The question addressed here is at which pressure the density of Sc2GeTe2Se2 (Imm2) comes to 5.396 g/cm³ within 0.020 g/cm³. Calculations with MACE-MPA-0 in MACE 0.3.16 provide the answer. Runs can be carried out at 0, 1, 2, 3 and 4 GPa, and at no other setting.

The search begins at 0 GPa, where the result is 5.093 g/cm³. It is known that pressure raises the density. As the result so far is too low, the search moves to 1 GPa, where the value is 5.207 g/cm³. The last two runs, joined by a straight line, point to roughly 2.7 GPa. At 3 GPa, the closest setting that can be used, the result is 5.408 g/cm³. The target of 5.396 g/cm³ is thereby met within the tolerance, and the search ends after three runs.